**Finding the shear strain between [0001] and [1-100] at which KNaNb2O6 (R3m) reaches a target band gap**

We look for the shear strain between [0001] and [1-100] that brings the band gap of KNaNb2O6 (R3m) to 2.42 eV (tolerance 0.02 eV), using PBEsol in SIESTA. A prior relaxation with PBE supplies the structures used here. Runs are possible only at 0, +1.2, +2.4 and +3.6 %.

We start at +3.6 % and get 2.09 eV.

The first run sits at an end of the available range, and its value is too low. This leaves settings on one side only. The next run uses +1.2 % and gives 2.31 eV.

A straight line through the last two results puts the target at roughly 0.0 %. At 0 %, the nearest setting available, the value is 2.42 eV.

This meets the target of 2.42 eV within the tolerance, and the search stops.